Searching crystals of space group Fd-3m that contain oxygen for a given density

I have 12 crystals of space group Fd-3m that contain oxygen to choose from and want one with a density of 8.7 g/cm³, within 0.2 g/cm³. The density is calculated with MACE-MPA-0+D3(BJ) in MACE, candidate by candidate.

The mean atomic mass of each candidate is already known and is listed below.

```
candidate  mean atomic mass (u)
In2Ge2O7                  44.26
SnO2                      50.24
Ca2Nb2O7                  34.36
Ru2Bi2O7                  66.55
Ca2Ta2O7                  50.37
GeO2                      34.88
CO2                       14.67
Ta2Zn2O7                  54.97
Sb2O3                     58.30
Y2Hf2O7                   58.80
Ba2Ta2O7                  68.05
Bi2O3                     93.19
```

Within crystals of space group Fd-3m that contain oxygen, the earlier data show that a higher mean atomic mass usually means a higher density. This guides which crystal I look at next.

First I calculate Ca2Ta2O7, which gives 6.4 g/cm³.

Since the value is too low, I choose a crystal with a higher mean atomic mass, namely Ru2Bi2O7 at 66.55 u. Its result is 8.7 g/cm³.

This is the crystal I was looking for, so the search ends here.